The task is to find, among 12 crystals that contain germanium, one whose band gap is 0.440 eV to within 0.020 eV. Each candidate is calculated separately with LDA in VASP. The structures used here come from an earlier relaxation with PBEsol.

Below, each candidate is listed with its mean atomic mass, which is known beforehand.

| candidate | structure | mean atomic mass (u) |
|---|---|---|
| Mn3Co2NiGe6 | Cmmm | 64.8 |
| GeSnTeS | R3m | 87.8 |
| Si2Ge9Sn | P3m1 | 69.0 |
| Ni2PdIrSi2Ge2 | Pm | 77.2 |
| LaCrGe3 | P6_3/mmc | 81.8 |
| Si5Ge | P3m1 | 35.5 |
| Si5Ge6Sn | Pm | 57.9 |
| Si3GeO8 | C2 | 23.7 |
| SiGe | R-3m | 50.4 |
| AlCu6Ge | Pmm2 | 60.1 |
| Si3Ge2 | C2/m | 45.9 |
| Ge2SnTe2Se | P1 | 99.7 |

For crystals that contain germanium, earlier results show that mean atomic mass and band gap mostly move in opposite directions: a higher mean atomic mass usually means a smaller band gap. The choice follows from this. We begin with Ni2PdIrSi2Ge2. Its band gap comes out as 0.000 eV. This is too low, so the next candidate should have a lower mean atomic mass: Si2Ge9Sn, with 69.0 u. It gives 0.000 eV. The value falls short of the target, which points to a crystal with a lower mean atomic mass. AlCu6Ge has 60.1 u, and its calculation gives 0.000 eV. The result is below the target. We therefore turn to a crystal with a lower mean atomic mass, namely SiGe (50.4 u), and obtain 0.339 eV. From a straight line through the two latest results, we expect the target near a mean atomic mass of 47.5 u. The nearest remaining candidate is Si3Ge2, with 45.9 u, which gives 0.426 eV. Its value matches the target of 0.440 eV within the tolerance, and the search stops after five runs.